The question is at which biaxial strain in the (001) plane the basal-plane Drude plasma energy of La (fcc) reaches 6.133 eV, within 0.050 eV. We answer it with PBE calculations in SIESTA 5.4.2. We used structures already relaxed with PBEsol and did not relax them again. Any run has to use one of -2, -1, +1 and +2 %. Settings in between are not available.

The first calculation is at -1 %, and it gives 6.276 eV.

Too high, and with a single point the direction is unclear. A second run at +2 % gives 5.918 eV.

The linear estimate from the last two runs is about +0.2 %. The nearest setting we can use is +1 %: 6.025 eV.

The two neighbouring settings -1 % and +1 % give results on either side of 6.133 eV, and both are outside the tolerance. +1 % is the nearer of the two, with 6.025 eV. If we connect the two results with a straight line, it meets 6.133 eV at about +0.1 %.

The table below lists every run described above, in the order they were made.

| strain (%) | basal-plane Drude plasma energy (eV) |
|---|---|
| -1 | 6.276 |
| 2 | 5.918 |
| 1 | 6.025 |